Finding a crystal with a chosen mean nearest-neighbour distance among crystals of space group Pmm2

For a set of 13 crystals of space group Pmm2, the task is to find one with a mean nearest-neighbour distance of 2.7229 Å, within 0.0300 Å. Candidates are calculated one by one with PBEsol in SIESTA 5.4.2.

For every candidate, the mean atomic mass is known beforehand, as shown below.

```
candidate    mean atomic mass (u)
Zn3Pt3As2                   116.4
Na2TaNbO6                    41.6
CsGaSeO                      74.4
GaTlAsP                      95.0
KGaSeO                       50.9
CuAg2Pd3Sn2                 104.5
TiMoSi2                      50.0
RbGaSeO                      62.5
TaSn2BiO6                    72.3
ZrHf2TiO8                    52.0
AlGaSbAs                     73.3
SnGeSiC                      57.9
CoCu                         61.2
```

Among crystals of space group Pmm2, a higher mean atomic mass has mostly come with a larger mean nearest-neighbour distance in earlier results. The search used this to decide which candidate to try.

The first candidate is KGaSeO, and its mean nearest-neighbour distance comes out as 2.2229 Å. The value lies below the target. The next candidate, CuAg2Pd3Sn2, has a higher mean atomic mass of 104.5 u and gives 2.7923 Å. A straight line through the last two results puts the target at a mean atomic mass of about 98.0 u. Of the remaining candidates, GaTlAsP comes nearest (95.0 u), and it gives 2.4819 Å. We stopped after three runs because no untried candidate has a mean atomic mass between 95.0 u and 104.5 u. According to the results and the search rule, this is the range where the wanted crystal should lie. Among the computed crystals, CuAg2Pd3Sn2 was closest, at 2.7923 Å.